In this example, the pressure is sought at which the electron–phonon coupling constant of In2Ag (I4/mcm) reaches 0.52, within 0.01. The question is answered by calculations with PBEsol in the unnamed plane-wave code. The choice of settings is limited, since a run can be set up only at 0, 1, 2 and 4 GPa.

At 0 GPa, the first run gives 0.62. A value that is too high was found at the first setting, which lies at the edge of the available range. All remaining candidates are on one side of it. 1 GPa is therefore chosen, and the result is 0.59. A linear estimate from the last two runs puts the target at about 3.3 GPa. Since the nearest setting that can be used is 4 GPa, the next run is made there. It gives 0.52. The result is close enough to the target, 0.52, and no further runs are needed. In total, three runs were made.